## Density of ZrNbCN (R3m) as a function of biaxial strain in the (0001) plane

Calculations with PET-OMat-S in UPET are used to find the biaxial strain in the (0001) plane at which the density of ZrNbCN (R3m) comes to 7.44 g/cm³, allowing a deviation of 0.01 g/cm³. It should be understood that results can be obtained solely at -1, 0, +1 and +2 %.

Starting at 0 %, one obtains 7.35 g/cm³.
The value obtained so far is too low. Since stretching a crystal usually lowers its density, the next run is made at -1 %, which gives 7.44 g/cm³.
The result is thus close enough to the target, and the search is complete after two runs.